Mean nearest-neighbour distance of TaWTeSe3 (P3m1) as a function of biaxial strain in the (0001) plane

Question: at which biaxial strain in the (0001) plane does the mean nearest-neighbour distance of TaWTeSe3 (P3m1) reach 2.609 Å, within 0.002 Å? Answered by calculations with rev-vdW-DF2 in VASP. Given: calculations can be carried out at -2.4, -1.2, 0, +1.2 and +2.4 % and at no intermediate or further setting.

The first run is at −1.2 % and gives 2.602 Å. The value is too low. Given that stretching a crystal usually moves its atoms apart, the appropriate next setting is 0 %. The run with 0 % gives 2.610 Å. This is close enough to the target, and the search ends here after two runs. Interpolation between the runs places exactly 2.609 Å at about −0.15 %.